Tuning the ionisation energy of AlSb (zinc blende) by thickness of a film with (110) faces

Using CP2K 2026.2 and PBE+D4, a series of runs was performed on AlSb (zinc blende) to locate the thickness of a film with (110) faces at which its ionisation energy equals 5.253 eV within 0.020 eV. Before these calculations, all structures were relaxed with PBEsol. Results can be obtained at 4.4, 8.7, 13.1 and 17.4 Å, but not at intermediate or further settings.

The search begins at 17.4 Å, where the result is 4.920 eV.

The value from the first run, taken at an end of the range, was too low. Since the search cannot go further in that direction, it proceeds to 8.7 Å, where the value is 4.961 eV.

The last step went in the right direction but not far enough, so the next run is at 4.4 Å, which gives 5.259 eV.

This agrees with the target of 5.253 eV within the tolerance, and the search ends after three runs.

The table below lists each run described above, in the sequence in which it was performed.

```
thickness (Å)	ionisation energy (eV)
17.4	4.920
8.7	4.961
4.4	5.259
```